We have 12 crystals that contain carbon and want one with an elastic constant C44 of 86.61 GPa, give or take 6.00 GPa. Each candidate gets its own PBE calculation in GPAW 26.7.0.

Earlier calculations already give the formation energy of each candidate, listed below.

| candidate | structure | formation energy (eV/atom) |
|---|---|---|
| BaZn2TeC | P3m1 | -0.020 |
| Si7C | P-43m | 0.177 |
| SiPbC2 | R3m | 0.815 |
| Ga2CS | P3m1 | -0.033 |
| HfC | zinc blende | -0.333 |
| TaC | rock salt | -0.654 |
| Ta2VC3 | P-3m1 | -0.568 |
| Sc3AlC | Pm-3m | -0.635 |
| TiNbAlC | P-6m2 | -0.694 |
| Co3PbC | Pm-3m | 0.247 |
| Ta4GeC3 | P-43m | 0.109 |
| In2CS | R3m | 0.226 |

The search draws on a trend in earlier results for crystals that contain carbon. Those with a higher formation energy mostly show a lower elastic constant C44.

For SiPbC2, the first candidate, the calculation returns 77.04 GPa. Since the value lies below the target, we choose Co3PbC for its lower formation energy, 0.247 eV/atom. Its result is 66.09 GPa. Co3PbC goes the wrong way, which shows that the formation energy alone does not decide the outcome. We carry on. Since the value lies below the target, we choose Si7C for its lower formation energy, 0.177 eV/atom. Its result is 86.69 GPa. That matches the target of 86.61 GPa, and the search ends after three runs.